Goal: find the pressure that gives Si3N4 (P6_3/m) a band gap of 4.36 eV, to within 0.01 eV. Each run is a PBEsol calculation in VASP. The available settings are 0, 4, 8 and 16 GPa. No other settings can be run.

At 8 GPa, the first run gives 4.27 eV. The value is too low, but the direction is not yet known. A second run at 16 GPa gives 4.36 eV. This is within the tolerance, so the search ends.